We searched 12 crystals that contain germanium for an electronic permittivity of 3.341 within 0.090, running PBEsol in VASP on one candidate at a time.

Earlier calculations had given the band gap for every candidate, as listed below.

| candidate | structure | band gap (eV) |
|---|---|---|
| HfSi2GeO8 | C2/m | 3.243 |
| ZrHfGe2O8 | I-4m2 | 4.228 |
| CaLi2GeO4 | I-42m | 4.215 |
| Li4GeO4 | Cmcm | 4.218 |
| GeF2 | P4_12_12 | 3.863 |
| TiGe2SnO6 | P4mm | 1.074 |
| Sc2SiGeO7 | Cm | 4.469 |
| ScNbSiGeO8 | I-4m2 | 3.133 |
| Na4SiGeO6 | Cm | 3.335 |
| Ca2SiGeN4 | I-4 | 3.665 |
| NaSrLiGeS4 | I-4 | 2.362 |
| ZrGeO4 | Cmmm | 1.345 |

Earlier results for crystals that contain germanium showed that those with a larger band gap mostly had a lower electronic permittivity, and this guided the choice.

The electronic permittivity of NaSrLiGeS4, the first candidate, was 4.966. This was too high, so the next candidate had a larger band gap: CaLi2GeO4, at 4.215 eV. It gave 3.377. This crystal was the one sought, which ended the search.